The question here is at which share of Ga replaced by In the volume per atom of Ga2O3 (R-3c) reaches 12.7 Å³, within 0.2 Å³. We'll answer it with PET-MAD-S 1.6+D3(BJ) calculations in UPET 0.3.1. Keep in mind that the choices are 0, 25, 50, 75 and 100 %. We can't do a run at any other setting.

We start at 50 % and get 10.9 Å³. The value is below the target, but one run doesn't tell us which way to move. At 75 % we get 11.8 Å³. If you draw a straight line through the last two points, it reaches the target near 100 %. So we go to 100 %, the closest available, and get 12.6 Å³. That's within the tolerance of the target, so we can stop here.